Goal: a basal-plane phonon-limited resistivity at 300 K of 22.51 μΩ cm, within 1.00 μΩ cm, among 13 crystals of space group I4/mmm that contain silicon. The basal-plane phonon-limited resistivity at 300 K comes from PBEsol calculations in the unnamed plane-wave code, one candidate at a time.

Below, the candidates are listed with their Drude plasma energy, taken from earlier calculations.

```
candidate	Drude plasma energy (eV)
CaCu2Si2	5.896
YOs2Si2	4.976
Pt2Si	7.226
ZrRu2Si2	4.963
VSi2	4.812
YPd2Si2	5.421
LaNi2Si2	4.581
LaIr2Si2	4.013
NbSi2	5.332
HfNi2Si2	5.385
YNi2Si2	5.021
LaRh2Si2	4.002
HfCu2Si2	3.448
```

For crystals of space group I4/mmm that contain silicon, those whose Drude plasma energy is higher have mostly had a basal-plane phonon-limited resistivity at 300 K that is lower, according to earlier results. That guides which candidate comes next. First candidate: CaCu2Si2, with a basal-plane phonon-limited resistivity at 300 K of 9.63 μΩ cm. Since the value is too low, a lower Drude plasma energy is needed. VSi2 has 4.812 eV and gives 10.02 μΩ cm. That is too low, so the next candidate should have a lower Drude plasma energy: HfCu2Si2, with 3.448 eV. It gives 23.16 μΩ cm. This is the crystal that was looked for, so the search ends here.